Tuning the mean nearest-neighbour distance of ZrAg2WS4 (P3m1) by pressure

We look for the pressure that brings the mean nearest-neighbour distance of ZrAg2WS4 (P3m1) to 2.4529 Å, within 0.0005 Å, calculating each setting with PBE+D3(BJ) in GPAW. Only the settings 0, 0.5, 1 and 1.5 GPa are available, so the search is limited to these values.

We start at 0 GPa and get 2.4638 Å.

The current value is too high. From physics, pressure usually brings the atoms closer together. That points us to 1 GPa, and the run gives 2.4566 Å.

Following a straight line through the two latest results, the target should lie near 1.51 GPa. The run at 1.5 GPa, the nearest setting, gives 2.4532 Å.

This is within the tolerance, so the search ends here.